# Finding a crystal with a chosen maximum zone-centre phonon frequency without LO shift among crystals of space group Cm that contain nitrogen

Using UPET with PET-OMAD-S+D3(BJ), we calculate the maximum zone-centre phonon frequency without LO shift of one candidate at a time until one of the 14 crystals of space group Cm that contain nitrogen comes within 30 cm⁻¹ of 1294 cm⁻¹.

Before starting, it helps to look at what is already known. The mean nearest-neighbour distance of each candidate has been calculated before and is given below.

| candidate | mean nearest-neighbour distance (Å) |
|---|---|
| Al2Ga3InN6 | 1.922 |
| Sc3Al3In2N8 | 2.071 |
| InB4As2N3 | 1.611 |
| YSc4InN6 | 2.193 |
| Y2ScAlN4 | 2.138 |
| AlGa3InN5 | 1.983 |
| Sc2AlInN4 | 2.137 |
| Y2ScGaN4 | 2.165 |
| YSc3InN5 | 2.208 |
| AlInBN3 | 1.726 |
| GaB4As2N3 | 1.591 |
| ScInBN3 | 1.761 |
| Al5GaP4N2 | 2.082 |
| AlGa5N6 | 1.917 |

Earlier results for crystals of space group Cm that contain nitrogen show that those with a larger mean nearest-neighbour distance mostly have a lower maximum zone-centre phonon frequency without LO shift. We use this to guide the choice.

The search starts at YSc4InN6, and the maximum zone-centre phonon frequency without LO shift we obtain is 607 cm⁻¹. To bring the result up, we pick a crystal with a smaller mean nearest-neighbour distance, namely GaB4As2N3 at 1.591 Å. The calculation gives 1306 cm⁻¹. So this crystal fits the target within the tolerance, and we stop here.